# Candidate search for a specified mean nearest-neighbour distance among crystals of three elements

This search looked for a crystal among 11 crystals of three elements whose mean nearest-neighbour distance was 2.1176 Å to within 0.0300 Å. Each candidate was calculated separately with PBEsol in GPAW 26.7.0. The candidates and their known mean atomic mass were as follows.

```
candidate     structure  mean atomic mass (u)
ScTaO4           Cmc2_1                    48
TiMo3N4           P-6m2                    49
Cd2HgS3            P3m1                    87
LaNi4Au           P-6m2                    95
NbPt6Mo           P-6m2                   170
Hf2Al3Au3          Amm2                   129
AlBiO3              R3m                    57
ZrCoAs     half-Heusler                    75
LuAgSi            P-62m                   104
CsTlF2           P4/mmm                    94
FeNiB2           Pmn2_1                    34
```

Among crystals of three elements, a higher mean atomic mass had mostly gone with a larger mean nearest-neighbour distance in earlier results, and the choice was guided by this.

1. The search began with LuAgSi, whose mean nearest-neighbour distance came out as 2.7018 Å.
2. To bring the value down toward the target, FeNiB2 was taken next for its lower mean atomic mass of 34 u. The result was 1.9614 Å.
3. A straight line through the last two results gave about 49 u for the mean atomic mass at the target. The candidate left closest to this was TiMo3N4, at 49 u, and it gave 2.1308 Å.

The tolerance was met with this crystal, and the search ended.